A wanted work function for NbSe2 (single layer): finding the right biaxial strain in its plane

At which biaxial strain in its plane does the work function of NbSe2 (single layer) come to 5.827 eV, within 0.005 eV? This is found out here by a series of calculations with LDA, carried out in Quantum ESPRESSO 7.5. For this question, the settings at which runs can be carried out are -0.75, 0, +0.75 and +1.5 %, and no others.

The search is started at 0 %, where 5.769 eV is obtained. This value is too low. From a single run it cannot be told in which direction to go, so a second run is made at +1.5 %. It gives 5.830 eV. The difference from the target, 5.827 eV, is now within the tolerance, so the search can be ended. If the runs are interpolated, exactly 5.827 eV would be reached at about +1.426 %.